### Finding the biaxial strain in the (110) plane that gives CaC2 (I4/mmm) a chosen band gap

At which biaxial strain in the (110) plane does the band gap of CaC2 (I4/mmm) reach 0.85 eV, within 0.01 eV? Calculations with PBEsol in VASP answer this. For this question the available settings are -3.6, -2.4, -1.2 and 0 %. No other values can be computed.

At 0 %, the first run yields 1.05 eV. The first run used a setting at one end of the available range, and its result was too high. Only settings on one side of it remain, so the next run uses -2.4 %, which gives 0.93 eV. A linear estimate from the last two results places the target near -4.0 %, so the next run is at -3.6 %, the closest setting. It gives 0.85 eV. The result lies within the tolerance, and the search stops here.